The mean nearest-neighbour distance of C (single layer) is to reach 1.4096 Å, within 0.0020 Å, by a suitable choice of biaxial strain in its plane. Calculations with revTPSS in VASP 6.6.1 find it. Only the settings -1, 0, +1 and +2 % can be used for runs.

We begin at 0 % and obtain 1.4227 Å.

The value is too high. We know that stretching a crystal usually moves its atoms apart, so −1 % is the setting to try, and it yields 1.4085 Å.

This is within the tolerance, and the search stops here, after two runs.